**Matching a required volume per atom within crystals that contain gadolinium**

Among 14 crystals that contain gadolinium, I looked for one with a volume per atom of 12.71 Å³ to within 0.60 Å³, running PBE+U in VASP on one candidate after the other.

Every candidate has a known mean atomic mass, shown in the following table.

```
candidate    structure  mean atomic mass (u)
Gd2In9Ru5       I4/mmm                115.83
Gd2CuO4         P2_1/c                 63.15
GdAl6Cu6          Immm                 53.88
GdAgW2O8          C2/m                 63.40
CsGd2CuS4         Cmcm                 79.90
Gd3ReC7           Cmcm                 67.46
Gd2Pd2Sn        P4/mbm                129.21
Gd2CdAu2        P4/mbm                164.17
GdIn4Pt           Pmma                135.27
Ba2GdB16C2      P4/mmm                 29.95
GdCo4B4       P4_2/nmc                 48.47
GdGaRu6Ge5        P6mm                 92.04
CaGdPtSi3         Fmmm                 79.44
Gd4Ga6In6Ni      Im-3m                105.59
```

Among crystals that contain gadolinium, a higher mean atomic mass has mostly gone with a larger volume per atom in earlier results, so the next candidate is chosen accordingly.

The first candidate is CaGdPtSi3, with a volume per atom of 20.33 Å³. Too high. The next candidate is Ba2GdB16C2, whose mean atomic mass is lower at 29.95 u, and it gives 10.34 Å³. Linearly, the last two results point to a mean atomic mass near 41.69 u. The next candidate is GdCo4B4, whose mean atomic mass of 48.47 u is nearest, and it gives 9.82 Å³. GdCo4B4 broke the rule of thumb and moved the result away from the target, so more than the mean atomic mass is involved. The search continues. To bring the value up, the next candidate has a higher mean atomic mass: Gd3ReC7 (67.46 u). The result is 12.95 Å³. That matches the target within the tolerance, so the search stops with this crystal.